### Co2CuAg (P2/m): finding the biaxial strain in the (001) plane that gives a wanted volume per atom

The question is which biaxial strain in the (001) plane gives Co2CuAg (P2/m) a volume per atom of 12.563 Å³, within 0.020 Å³. It was answered by calculations with PBEsol in VASP 6.6.1. Bear in mind that we can only look at 0, +0.75, +1.5 and +2.25 %, since those are the settings for which runs can be done here.

At 0 %, the starting point, the result is 12.309 Å³. The value so far is too low. Since stretching a crystal usually gives it more volume, the next setting to try is +1.5 %, which gives 12.555 Å³. That meets the target within the tolerance, which ends the search after two runs.